For GaIn3As4 (P-43m) we search for the strain along [110] under uniaxial stress that gives a density of 5.712 g/cm³ within 0.006 g/cm³. Each run is an LDA calculation in VASP 6.6.1. The setup allows runs at -4.5, -3, -1.5 and 0 % and at nothing in between.

A first calculation at 0 % yields 5.678 g/cm³. The value so far is too low. Since stretching a crystal usually lowers its density, the next setting to try is −1.5 %, which gives 5.714 g/cm³. This is close enough to the target of 5.712 g/cm³, and the search stops after two runs.